Adjusting the mean nearest-neighbour distance of Ag (bcc) by pressure

The question for Ag (bcc) is at which pressure its mean nearest-neighbour distance reaches 2.7418 Å, within 0.0030 Å. We answer it with PBEsol calculations in Quantum ESPRESSO. The calculations can only be run at the following settings: 0, 2.5, 5, 7.5 and 10 GPa.

We start at 0 GPa and obtain 2.7936 Å. Our current result is too high. We know from physics that pressure usually brings the atoms closer together. This points to 5 GPa as the next setting, and the calculation gives 2.7579 Å. A straight line through the last two runs reaches the target at about 7.3 GPa. The nearest setting available is 7.5 GPa, which gives 2.7426 Å. This result is close enough to the target of 2.7418 Å, and the search stops after three runs.